At what pressure does the volume per atom of TaMoSe2S2 (P3m1) come to 19.1 Å³, within 0.1 Å³? To find out, we ran PBE+D3(BJ) calculations in VASP at several settings. Runs are only possible at the following settings: 0, 1.5, 3, 4.5 and 6 GPa.

The search begins at 1.5 GPa, where the value is 18.8 Å³. Our current value is too low. Physics points the way here: pressure lowers the volume per atom. Following that, we moved to 0 GPa and obtained 19.3 Å³. We have to stop here without a match. The settings 0 GPa and 1.5 GPa sit next to each other, and their results bracket the target of 19.1 Å³, but both miss it by more than the tolerance allows. The better one is 0 GPa, at 19.3 Å³, and a straight line between them crosses the target near 0.6 GPa.